This search looks for the biaxial strain in the (0001) plane that gives CoCuAg (P3m1) a volume per atom of 12.49 Å³, to within 0.04 Å³. Each run is a PBEsol calculation in Quantum ESPRESSO 7.5. The possible settings are -4.5, -3, -1.5 and 0 %. Values between them were not calculated.

A first calculation at 0 % yields 12.96 Å³. So far the value was too high. The search moved to -1.5 % because stretching a crystal usually gives it more volume. This run gave 12.72 Å³. A linear estimate from the last two runs puts the target near -2.9 %. The closest setting is -3 %, which gives 12.47 Å³. At -3 %, the result of 12.47 Å³ meets the target of 12.49 Å³. The search ends after three runs.